### Searching crystals that contain lithium for the desired transverse speed of sound

Which of 13 crystals that contain lithium has a transverse speed of sound of 2.0 km/s, within 0.1 km/s? The candidates were calculated one at a time with PBE in GPAW 26.7.0 to answer this. The mean atomic mass, already known for each candidate, is listed in the following table.

| candidate | structure | mean atomic mass (u) |
|---|---|---|
| Li3SbS4 | P-43m | 34 |
| LiCl | rock salt | 21 |
| Li2TlPb | Heusler | 106 |
| LiTaRu2 | Heusler | 98 |
| Li2LaSn | Heusler | 68 |
| LiIn2Ir | Heusler | 107 |
| LiAl3 | I4/mmm | 22 |
| LiMg2Zn | Heusler | 30 |
| Li2LaGa | Heusler | 56 |
| LiCrRu2 | Heusler | 65 |
| LiAgCl2 | P4/mmm | 46 |
| LiBr | rock salt | 43 |
| Li2LaCd | Heusler | 66 |

Earlier results for crystals that contain lithium show that those with a higher mean atomic mass mostly have a lower transverse speed of sound, and this guided the choice of candidates.

1. The search begins with LiCrRu2, which gives a transverse speed of sound of 2.9 km/s.
2. Being too high, the result leads to LiTaRu2, a candidate with a higher mean atomic mass of 98 u. Its calculation gives 2.4 km/s.
3. Since the result lies above the target, the next candidate has a higher mean atomic mass. It is LiIn2Ir, at 107 u, and it gives 2.0 km/s.

This is the crystal that was sought, and the search ends here.